Finding a crystal with a wanted elastic constant C33 among crystals of space group R3m

I searched 8 crystals of space group R3m for an elastic constant C33 of 213.5 GPa, allowing 5.0 GPa. The calculations were made with SevenNet-0 in SevenNet, one candidate after another. From earlier calculations, the volume per atom of every candidate is already known. The values are as follows.

| candidate | volume per atom (Å³) |
|---|---|
| Mg2Zn5CdO8 | 12.90 |
| Zn4HgS5 | 21.48 |
| MnZnS2 | 21.15 |
| ZrHf2CN | 14.98 |
| GeSnCO | 15.50 |
| In2Pd | 21.13 |
| HgPbTeSe | 38.73 |
| Al2In2BiAs3 | 28.35 |

Earlier results for crystals of space group R3m show that those with a larger volume per atom mostly have a lower elastic constant C33. I used this to guide the choice of candidates.

1. The first candidate was In2Pd, for which the elastic constant C33 came out as 123.8 GPa.
2. That is too low, so I took a crystal with a smaller volume per atom next: Mg2Zn5CdO8, with a volume per atom of 12.90 Å³. It gave 210.3 GPa.

This crystal is therefore the one sought, found after two runs.